Here the question is which of 10 point defects in crystals that contain sulfur gives a change in volume per atom of -0.69 %. A deviation of 0.10 % is allowed. The change in volume per atom is calculated candidate by candidate, using r2SCAN+D4 in the unnamed plane-wave code. We start from known values. Earlier calculations give the distance to the site's neighbours of all candidates, listed here.

```
candidate,crystal structure,defect,mean distance to neighbours (Å)
MgZnCd2S4,Pm,6.25% Cl,2.664
BaAl2Se2S2,Cccm,"P-doped, cell of 28 atoms",2.351
Ag3SO4F,P-43m,"Na-doped, cell of 36 atoms",2.373
InAgS2,Pna2_1,"Br-doped, cell of 32 atoms",2.878
Bi2Te2S,R-3m,"Br-doped, cell of 35 atoms",3.097
Ga3InSe3S,P3m1,"P-doped, cell of 32 atoms",2.317
Mg2Zn3S5,R3m,"Li-doped, cell of 40 atoms",2.362
ZnAg2SiS4,Pc,"In-doped, cell of 32 atoms",2.628
CuInS2,I-42d,"As-doped, cell of 32 atoms",2.593
SiS2,I-42d,"Bi-doped, cell of 48 atoms",2.579
```

Earlier results cover point defects in crystals that contain sulfur. In them, the change in volume per atom is mostly larger where the distance to the site's neighbours is larger. This helps decide which candidate to try.

1. First comes As-doped CuInS2. Its result is 2.26 %.
2. The result is above the target. A crystal with a smaller distance to the site's neighbours is needed. P-doped Ga3InSe3S has a distance to the site's neighbours of 2.317 Å, and it gives -1.45 %.
3. A linear estimate from the last two results gives a distance to the site's neighbours of about 2.374 Å. Na-doped Ag3SO4F is nearest among those left. Its distance to the site's neighbours is 2.373 Å, and it gives -0.74 %.

The value lies within the tolerance. The crystal we wanted has been found.